The question is which of 9 crystals of space group P3m1 reaches a maximum zone-centre phonon frequency without LO shift of 218.29 cm⁻¹ within 20.00 cm⁻¹. Each candidate gets its own r2SCAN calculation in the unnamed plane-wave code. For reference, here is the mean nearest-neighbour distance of every candidate from earlier calculations.

```
candidate   mean nearest-neighbour distance (Å)
Al3NiCu                                  2.4257
ZnCdO2                                   2.0155
AlGaIn4As6                               2.5567
HfCuN2                                   2.0117
MgGeN2                                   1.8717
AlIn2N3                                  2.0286
Mg3TeS2                                  2.5024
InCuPd2                                  2.6660
Ta3MoC2                                  2.1641
```

Earlier results for crystals of space group P3m1 show that those with a larger mean nearest-neighbour distance mostly have a lower maximum zone-centre phonon frequency without LO shift. I use this to guide the choice.

Starting with AlIn2N3, I obtain a maximum zone-centre phonon frequency without LO shift of 787.54 cm⁻¹.

The result is too high. Next is InCuPd2, whose mean nearest-neighbour distance is larger at 2.6660 Å, and it gives 227.64 cm⁻¹.

This crystal meets the target within the tolerance, and I stopped after two runs.